Our aim is a volume per atom of 10.47 Å³ for TiO2 (P4_2/mnm), within 0.02 Å³. The setting to vary is the biaxial strain in the (001) plane, and each run is a PBEsol calculation in VASP 6.6.1. Runs can be done at -1.5, -0.75, 0, +0.75 and +1.5 %, but not at any setting in between or beyond.

A first calculation at 0 % yields 10.35 Å³. Physics helps here: stretching a crystal usually gives it more volume. As the current value is too low, we move to +0.75 %. The result is 10.46 Å³. This lies within the tolerance, and we stop here after two runs.